Finding the share of V replaced by Hf that gives TiV3Mo8 (P-4m2) a chosen density of states near the Fermi level

What share of V replaced by Hf gives TiV3Mo8 (P-4m2) a density of states near the Fermi level of 0.58 states/eV per atom, within 0.02 states/eV per atom? r2SCAN calculations in GPAW provide the answer. Calculations are available only at 0, 33.3, 66.7 and 100 %.

Starting at 66.7 %, the value is 0.65 states/eV per atom.

Too high, but a single run gives no direction. A second run at 100 % gives 0.57 states/eV per atom. This is within the tolerance, so the search ends after two runs.